For SiGe (Pm), the uniaxial stress should be 0.979 GPa, within 0.200 GPa. Which strain along [010] under uniaxial stress gives this? PBE calculations in GPAW 26.7.0 are used to find out. We can run the calculation at -1.6, -0.8, +0.8 and +1.6 % only.

We begin at -0.8 % and get -1.241 GPa. So far the value is too low. Since more stretching needs more tensile stress, we move to +1.6 %. The result is 2.180 GPa. Draw a straight line through the last two results. It meets the target near +0.76 %. So the next run is at +0.8 %, which gives 1.085 GPa. The run at +0.8 % gives 1.085 GPa, which meets the target of 0.979 GPa.